To find a longitudinal speed of sound of 4.31 km/s within 0.20 km/s among 13 crystals of space group P-6m2, we calculated the candidates one at a time with PBEsol in SIESTA.

The table below gives the known mean atomic mass of each candidate.

| candidate | mean atomic mass (u) |
|---|---|
| Ba3SeS2 | 92.5 |
| NbVCN | 42.5 |
| HfNbN2 | 74.9 |
| Ga2CO | 41.9 |
| Sc2AlGaO6 | 28.3 |
| Mg2TeSe | 63.8 |
| HfMoN2 | 75.6 |
| AlGaIn2O6 | 42.2 |
| TiMoN2 | 43.0 |
| Al2SbAs | 62.7 |
| Sr3Te2Se | 99.5 |
| Ca3Te2Se | 75.7 |
| In2CO | 64.4 |

For crystals of space group P-6m2, earlier results point to a rule: a higher mean atomic mass usually means a lower longitudinal speed of sound. That guides the choice of candidates.

The first candidate is TiMoN2, with a longitudinal speed of sound of 9.27 km/s. That is too high, so next comes a crystal with a higher mean atomic mass: Sr3Te2Se, at 99.5 u. It gives 3.81 km/s. From the last two results, a straight line suggests a mean atomic mass of roughly 94.3 u. We try Ba3SeS2 (92.5 u), the nearest remaining, and get 4.01 km/s. The last two results, joined by a straight line, point to a mean atomic mass near 82.0 u. Of the remaining crystals, Ca3Te2Se fits best (75.7 u). Its result is 4.31 km/s. This is the crystal the search was after, found after four runs.